Search over strain along [111] under uniaxial stress for GaIn3As4 (P-43m). Target mean nearest-neighbour distance: 2.5645 Å within 0.0005 Å. Each run is a vdW-DF-cx calculation in SIESTA. The choice is limited to -0.8, 0, +0.8 and +1.6 %. Runs at other settings are not possible.

Starting point: 0 %. Result: 2.5693 Å. Current value: too high. Since stretching a crystal usually moves its atoms apart, the search moves toward -0.8 %. The run at -0.8 % gives 2.5642 Å. This lies within the tolerance. The search ends.